Which of 10 crystals that contain nitrogen has a minimum direct gap of 5.0 eV, within 0.1 eV? To find out, we calculate the minimum direct gap with r2SCAN in the unnamed plane-wave code, one candidate at a time. The structures themselves were not relaxed in these calculations. That step had been done earlier with LDA.

Here is the known mean atomic mass for each candidate:

| candidate | structure | mean atomic mass (u) |
|---|---|---|
| Y2ScInN4 | R-3m | 49 |
| Hf5GeN8 | I-4 | 77 |
| HfSi2GeSn2N8 | Pm | 47 |
| AlN | zinc blende | 20 |
| Si5GeN8 | I-4 | 23 |
| Zr2SN2 | P6_3/mmc | 49 |
| Ga2In2N3F3 | R3 | 47 |
| Y2ScGaN4 | R-3m | 44 |
| Si3Ge3N8 | Imm2 | 30 |
| GeSn5N8 | I-4 | 56 |

The choice is guided by a pattern seen earlier in crystals that contain nitrogen. Those whose mean atomic mass is higher mostly have a smaller minimum direct gap.

1. Our first calculation, for Ga2In2N3F3, gives 1.2 eV.
2. Since the value falls short, we look for a lower mean atomic mass and choose AlN, with 20 u. Its result is 5.0 eV.

That matches the target of 5.0 eV, so this crystal is the one the search was after.